We search 12 crystals of space group P4/mmm for a Debye temperature of 560 K, within 20 K, calculating one candidate at a time with PBEsol in the unnamed plane-wave code.

Here is the mean atomic mass for all the candidates, known before we begin:

```
candidate  mean atomic mass (u)
CuPd2Sn                      99
Mn4FeCo3                     57
Sr2TiNbO6                    41
InCuAu2                     143
YAlN2                        36
Ti2Al5Ru                     41
ZnNiRu2                      82
In2SeS                       85
TiAl                         37
SrFeO2                       44
Ru2SiGe                      76
Nb2RuMo                      96
```

Earlier results for crystals of space group P4/mmm show that those with a higher mean atomic mass mostly have a lower Debye temperature. We use that to pick which candidate to try.

We try SrFeO2 first and find 524 K. Too low. We move to a lower mean atomic mass and take TiAl, whose mean atomic mass is 37 u. It gives 564 K. That is the one we want, so we stop the search after two runs.